**Which biaxial strain in the (0001) plane gives the target mean nearest-neighbour distance for Cd2TeSe (R3m)**

I wanted to find the biaxial strain in the (0001) plane at which Cd2TeSe (R3m) had a mean nearest-neighbour distance of 2.742 Å, to within 0.002 Å, and ran PBE calculations in VASP to find it. The calculations could only be run at -2.4, -1.2, 0, +1.2 and +2.4 %.

The first run, at -1.2 %, gave 2.722 Å. With the result too low, I used the fact that stretching a crystal usually moves its atoms apart to pick the side of the next step. 0 % gave 2.732 Å. From a linear estimate based on the last two runs, the target lay at about +1.2 %. I used +1.2 %, the nearest setting available, and got 2.742 Å. That was within the tolerance of the target, so the search stopped there.